Which of 15 selenium-doped crystals has a substitution energy of 2.61 eV, within 0.20 eV? To find out, we run SevenNet-0 calculations in SevenNet 0.13.0, one candidate per run. Earlier calculations have the change in volume per atom for all the candidates, listed below.

| candidate | crystal structure | defect | change in volume (%) |
|---|---|---|---|
| Hf3O | R-3c | Se-doped, cell of 32 atoms | 3.257 |
| Zr2CN | R-3m | Se-doped, cell of 28 atoms | 4.339 |
| ZnSiP2 | R3m | Se-doped, cell of 28 atoms | 1.348 |
| LuBi2ClO4 | P4/mmm | Se-doped, cell of 32 atoms | -0.972 |
| ZrSn3S8 | R-3m | Se-doped, cell of 24 atoms | 0.907 |
| ZnTe | zinc blende | Se-doped, cell of 32 atoms | -1.274 |
| Zr3O | P6_322 | Se-doped, cell of 24 atoms | 3.911 |
| Nb4O5 | P4_2/nmc | Se-doped, cell of 36 atoms | 3.784 |
| NbO | Pm-3m | Se-doped, cell of 24 atoms | 5.006 |
| SiC | P6_3mc | Se-doped, cell of 32 atoms | 1.186 |
| Th3YP8 | Pm | Se-doped, cell of 24 atoms | 2.314 |
| Ga3SbAsP | P3m1 | Se-doped, cell of 24 atoms | -1.730 |
| LaCuSO | P4/nmm | Se-doped, cell of 32 atoms | 1.028 |
| Ti3CN2 | P-3m1 | Se-doped, cell of 24 atoms | 5.638 |
| GaAlAs2 | P-4m2 | Se-doped, cell of 32 atoms | -0.013 |

Because earlier results for selenium-doped crystals show a larger change in volume per atom mostly paired with a higher substitution energy, the change in volume per atom guides which candidate to try.

We start with Se-doped ZnSiP2, whose substitution energy comes out as -0.80 eV. Below the target. Next is Se-doped Zr2CN, whose change in volume per atom is larger at 4.339 %, giving 2.70 eV. So the search is over, since this crystal is the one being looked for.